We determine the biaxial strain in the (0001) plane at which the mean nearest-neighbour distance of MoSe2 (P6_3/mmc) reaches 2.5366 Å, within 0.0020 Å, using PBE+D3(BJ) calculations in GPAW. Calculations are available only at -3, -1.5, 0, +1.5 and +3 %.

We begin at 0 %, which gives 2.5257 Å.

It is known that stretching a crystal usually moves its atoms apart. As the result was too low, the search moved to +3 % and obtained 2.5466 Å.

From the last two runs, a linear estimate puts the target at about +1.6 %. The closest available setting is +1.5 %, which gives 2.5357 Å.

This value falls within the tolerance, and no further runs are needed.